The goal is to find, among 13 films that contain lanthanum, one with an ionisation energy of 4.25 eV to within 0.10 eV. We compute the ionisation energy candidate by candidate, using r2SCAN in the unnamed code.

Here is the band gap for every candidate, taken from earlier calculations:

```
candidate         crystal structure    film  band gap (eV)
LaCoSi(100)                  P4/nmm   4.0 Å          0.389
LaClO(100)                   P4/nmm   8.3 Å          4.726
LaBC(100)                      I4mm   9.9 Å          0.705
LaSO(110)                      Cmce   5.4 Å          2.484
La5As4P(010)                   Immm   6.1 Å          0.368
LaBiTe2O(110)                P4/nmm   8.5 Å          0.587
LiLaTiO4(100)                P4/nmm   5.6 Å          2.269
LaYO3(11-20)                  P-3m1   7.5 Å          3.276
LaBiTeO2(100)                  I4mm   4.0 Å          1.947
La2MgMnO6(11-20)                R-3   5.5 Å          1.578
LaAs2(001)                   P2_1/c  20.3 Å          0.357
LaTaSi2O8(100)                I-4m2  10.3 Å          3.413
LaSbO4(010)                    Pbcn  19.4 Å          3.469
```

Here is what guides the choice: among films that contain lanthanum, a larger band gap mostly goes with a higher ionisation energy, going by earlier results.

We start with LaClO(100), whose ionisation energy comes out as 6.00 eV. The result exceeds the target, and the search turns to a smaller band gap. The choice is LaSO(110), at 2.484 eV, which yields 4.18 eV. That matches 4.25 eV, so the search ends here after two runs.